We look for a crystal among 9 films that contain aluminium whose ionisation energy is 5.66 eV, to within 0.03 eV. Each candidate is calculated in turn, using PBEsol in GPAW. Before these calculations, all structures had been relaxed with r2SCAN. The band gap of each candidate is known from earlier calculations. The values are listed below.

| candidate | crystal structure | film | band gap (eV) |
|---|---|---|---|
| AlN(110) | zinc blende | 9.3 Å | 2.655 |
| AlGa2Sb2As(11-20) | P3m1 | 4.2 Å | 1.441 |
| Al3Ga2P5(010) | Cm | 3.9 Å | 2.164 |
| InAlN2(11-20) | P3m1 | 8.3 Å | 0.825 |
| AlGa3As3P(010) | Cm | 9.9 Å | 0.828 |
| AlGaInP3(010) | Cm | 5.9 Å | 0.599 |
| AlGa4P5(100) | Imm2 | 3.9 Å | 2.009 |
| Al3SbPN(010) | Cm | 7.3 Å | 1.073 |
| Al2SbP(11-20) | R3m | 16.6 Å | 0.464 |

Within films that contain aluminium, the band gaps and ionisation energies from earlier results mostly rise together. A larger band gap thus points to a higher ionisation energy. This guides which candidate is tried next.

The calculation for InAlN2(11-20) comes first. It yields 5.30 eV.

Too low, so we move to a larger band gap. The candidate is AlGa2Sb2As(11-20), at 1.441 eV. The calculation yields 4.99 eV.

Contrary to expectation, AlGa2Sb2As(11-20) moved the result away from the target. The band gap is only a rough guide. Since the result is too low, we choose a crystal with a larger band gap. This is AlN(110), at 2.655 eV. Its result is 5.68 eV.

This crystal fulfils the target of 5.66 eV. The search is complete.